**HfTiB2 (Pmc2_1): choice of strain along [100] under uniaxial stress for a target density**

For HfTiB2 (Pmc2_1), the strain along [100] under uniaxial stress is varied until the density comes within 0.01 g/cm³ of 8.95 g/cm³. All runs use PBEsol in VASP. The choice of setting is limited to -2, -1, 0, +1 and +2 %.

The first run, at 0 %, gives 8.89 g/cm³. The value so far is too low. It is known that stretching a crystal usually lowers its density. The next setting is therefore -2 %. It gives 9.01 g/cm³.

A linear estimate from the last two runs puts the target near -1.0 %. The run is made at -1 %, the closest available setting. The result is 8.95 g/cm³. This lies close enough to the target of 8.95 g/cm³. The search stops after three runs.

The following table collects the runs discussed above, from first to last.

```json
[
  {"strain (%)": 0, "density (g/cm³)": 8.89},
  {"strain (%)": -2, "density (g/cm³)": 9.01},
  {"strain (%)": -1, "density (g/cm³)": 8.95}
]
```